Mean nearest-neighbour distance of KYS2 (R-3m) as a function of biaxial strain in the (0001) plane

Using PBE in the unnamed plane-wave code, runs at several settings of the biaxial strain in the (0001) plane are made until the mean nearest-neighbour distance of KYS2 (R-3m) lies within 0.0030 Å of 2.8959 Å. Calculations are available only at -3, -1.5, 0, +1.5 and +3 %.

The search begins at +3 %, with a result of 2.9158 Å. So far the value is too high. The next setting, +1.5 %, is chosen on the side indicated by the fact that stretching a crystal usually moves its atoms apart, and it gives 2.8979 Å. This meets the target of 2.8959 Å within the tolerance, and no further runs are needed.